## Finding a chosen effective electron mass among crystals of space group R3m

Question: which of 8 crystals of space group R3m has an effective electron mass of 0.38 mₑ, within 0.01 mₑ? The effective electron mass is calculated for one candidate at a time, with PBE in SIESTA 5.4.2. From previous calculations, the band gap of each candidate is listed below.

\begin{tabular}{lr}
\hline
candidate & band gap (eV) \\
\hline
Al5Ga2As5P2 & 1.222 \\
Al3InSb2P2 & 0.390 \\
Si4GeC5 & 1.996 \\
InBN2 & 0.807 \\
Ti2Pt2SiGe & 0.863 \\
Al2In3P5 & 1.187 \\
Zn2Hg2SeS3 & 0.413 \\
Mg3HgTe4 & 0.901 \\
\hline
\end{tabular}

Guide for the choice: in earlier results for crystals of space group R3m, band gap and effective electron mass mostly rise together. Beginning with Al2In3P5 gives 0.11 mₑ. The result lies below the target. The next candidate therefore has a larger band gap: Si4GeC5, at 1.996 eV, which gives 0.39 mₑ. This is the crystal that was looked for, so the search stops here.